Which pressure gives TlPbI3 (cubic perovskite) a density of 6.272 g/cm³? A deviation of up to 0.070 g/cm³ is accepted. The density is calculated with PBE in GPAW 26.7.0. The available settings are 0, 2, 4 and 6 GPa. No others can be computed.

The first setting tried is 0 GPa. It yields 5.162 g/cm³. Current value: too low. Because pressure raises the density, we move to 2 GPa. Result: 5.717 g/cm³. A straight line through the last two runs reaches the target near 4.0 GPa. The nearest available setting is 4 GPa, which gives 6.138 g/cm³. The value moved toward the target but did not reach it. A run further on, at 6 GPa, gives 6.487 g/cm³. The search ends without a match. The target, 6.272 g/cm³, lies between the results for 4 GPa and 6 GPa, and both miss the tolerance. Closest: 4 GPa, giving 6.138 g/cm³. Linear interpolation puts the target near 4.8 GPa.